# Selecting one of the crystals of three elements by its minimum direct gap

This experiment searches 17 crystals of three elements for a minimum direct gap of 4.403 eV, with a tolerance of 0.100 eV. The minimum direct gap of each candidate is obtained separately with v2-sregTM in VASP 6.6.1. The structures used here come from an earlier relaxation carried out with r2SCAN.

The mean atomic mass of each candidate is already known and is listed below.

<table>
<tr><th>candidate</th><th>structure</th><th>mean atomic mass (u)</th></tr>
<tr><td>Ca2SiO4</td><td>I4/mmm</td><td>25</td></tr>
<tr><td>LiInS2</td><td>R-3m</td><td>46</td></tr>
<tr><td>ZrGeO4</td><td>I4_1/a</td><td>38</td></tr>
<tr><td>HfSnO3</td><td>R3m</td><td>69</td></tr>
<tr><td>Ba3PdO4</td><td>I4/mmm</td><td>73</td></tr>
<tr><td>ZrPdGe</td><td>half-Heusler</td><td>90</td></tr>
<tr><td>Hf2N2O</td><td>I4/mmm</td><td>80</td></tr>
<tr><td>Mg6CdO7</td><td>I4/mmm</td><td>26</td></tr>
<tr><td>Ga3AlAs4</td><td>P-43m</td><td>67</td></tr>
<tr><td>Ta2MoO8</td><td>Cmm2</td><td>53</td></tr>
<tr><td>TiPdGe</td><td>half-Heusler</td><td>76</td></tr>
<tr><td>Zn2TeSe</td><td>P3m1</td><td>84</td></tr>
<tr><td>LiInO2</td><td>R-3m</td><td>38</td></tr>
<tr><td>AlGaO3</td><td>R3c</td><td>29</td></tr>
<tr><td>HfPdGe</td><td>half-Heusler</td><td>119</td></tr>
<tr><td>AlGa3P4</td><td>P-43m</td><td>45</td></tr>
<tr><td>Ba3NiO4</td><td>I4/mmm</td><td>67</td></tr>
</table>

The choice is guided by earlier results for crystals of three elements: in most of them, a higher mean atomic mass is accompanied by a smaller minimum direct gap.

First to be calculated is ZrPdGe, with 1.253 eV. The result falls short of the target. The next candidate therefore has a lower mean atomic mass: Ca2SiO4 (25 u), which gives 5.192 eV. Since the value lies above the target, AlGa3P4 is chosen for its higher mean atomic mass of 45 u. Its result is 1.718 eV. A straight line through the last two results puts the target at a mean atomic mass of about 30 u. Of the remaining candidates, AlGaO3 (29 u) comes nearest, and it gives 4.387 eV. The result matches the target of 4.403 eV, so this crystal is the one looked for, found after four runs.